Protocol: selecting one of the crystals that contain phosphorus by its Fermi velocity

The question is which of 8 crystals that contain phosphorus has a Fermi velocity of 2.33 ×10⁵ m/s, within 0.10 ×10⁵ m/s. I calculate the Fermi velocity for one candidate at a time with LDA in VASP 6.6.1. All structures used here had first been relaxed with PBE+D3(BJ).

Known beforehand is the mean atomic mass of each candidate, as listed here:

| candidate | structure | mean atomic mass (u) |
|---|---|---|
| MgCuPCl | R3m | 39 |
| ZrMoPBr | Pmm2 | 75 |
| ZrMoPCl | Pmm2 | 63 |
| InPN2 | P3m1 | 43 |
| MgCuPBr | R3m | 50 |
| MgCuPI | R3m | 61 |
| ZrMoPI | Pmm2 | 86 |
| VPBr | P3m1 | 54 |

Guide for the search: among crystals that contain phosphorus, earlier results show that a higher mean atomic mass mostly comes with a lower Fermi velocity.

The first candidate is ZrMoPCl, which gives 2.67 ×10⁵ m/s. The last value is too high. I continue with ZrMoPBr, whose mean atomic mass of 75 u is higher, and get 2.30 ×10⁵ m/s. With this crystal the target is met, and I end the search after two runs.